This search concerns CsK5Cl6 (C2/m). We want the share of Cl replaced by Te at which its lattice parameter a is 15.269 Å, within 0.040 Å. All runs use PBE in GPAW 26.7.0. Only the settings 0, 5.56, 8.33 and 16.67 % can be used for the runs.

The search starts at 5.56 %, with a result of 15.385 Å. The result is above the target. To find the direction, we run at 16.67 %. This gives 16.118 Å. The last step went the wrong way. So we try 0 %, on the other side. This gives 15.188 Å. We stop here. The target of 15.269 Å lies between the values from 0 % and 5.56 %, and no setting lies between them. Both values are outside the tolerance. 0 % comes closest with 15.188 Å. Interpolation gives an estimate of about 2.3 %.